# Screening crystals that contain europium for a target maximum atomic spin moment

Among 12 crystals that contain europium, we search for one with a maximum atomic spin moment of 6.462 μB within 0.010 μB, calculating each candidate separately with PBE in VASP.

Before starting, we collect the mean nearest-neighbour distance of each candidate from earlier calculations in a table.

```
candidate           mean nearest-neighbour distance (Å)
EuSnPN (P3m1)                                    2.3961
EuCd2As2 (P-3m1)                                 2.8290
EuFe2As2 (I4/mmm)                                2.4871
EuZnTe2 (R-3m)                                   3.0371
EuCdTeS (R3m)                                    2.9101
Eu2TeO (R-3m)                                    2.7862
EuMg2Sb2 (P-3m1)                                 2.9665
NaEuCd2 (P4/mmm)                                 3.3056
EuBi2ClO4 (P4/mmm)                               2.4268
EuZn2SeC (P3m1)                                  2.3349
EuZnS2 (R-3m)                                    2.7005
EuRu2Ge2 (I4/mmm)                                2.6242
```

Here we rely on earlier results for crystals that contain europium, in which a larger mean nearest-neighbour distance mostly goes together with a larger maximum atomic spin moment.

For EuSnPN, the first candidate, the result is 6.361 μB.

Too low, then. Next is EuRu2Ge2, whose mean nearest-neighbour distance of 2.6242 Å is larger, and it yields 6.463 μB.

This is the crystal we were looking for, so the search ends.